This entry looks for an elastic constant C44 of 60.52 GPa, to within 2.00 GPa, among 12 crystals of space group Pm-3m, calculating one candidate at a time with SevenNet-0 in SevenNet. Previous calculations give these mean nearest-neighbour distances for the candidates.

| candidate | mean nearest-neighbour distance (Å) |
|---|---|
| Lu3InS4 | 2.736 |
| TiGa3N4 | 2.140 |
| Ca3SnSe | 2.935 |
| Sn | 3.091 |
| Ca3GeP | 2.914 |
| Ca3InO | 2.636 |
| Sr3InO | 2.822 |
| Ba3InO | 3.002 |
| As | 2.729 |
| Ca3GeS | 2.850 |
| Mg3ZnSe4 | 2.744 |
| Ge4Te3Se | 2.969 |

Earlier results for crystals of space group Pm-3m show that those with a larger mean nearest-neighbour distance mostly have a lower elastic constant C44. This guides the choice among the candidates. A first calculation on Sn returns 8.06 GPa. With the value too low, As comes next for its smaller mean nearest-neighbour distance of 2.729 Å, and it gives 22.29 GPa. Since this falls short, a candidate with a smaller mean nearest-neighbour distance is chosen: TiGa3N4 (2.140 Å), which returns 122.17 GPa. Above target, so the next pick is Ca3InO, whose mean nearest-neighbour distance, 2.636 Å, is larger. Result: 36.00 GPa. Search closed without a result. The target was 60.52 GPa, and from the completed runs and the search rule the mean nearest-neighbour distance needed falls between 2.140 Å and 2.636 Å. For the candidates still untried, every mean nearest-neighbour distance lies outside that range. Ca3InO's result of 36.00 GPa came closest.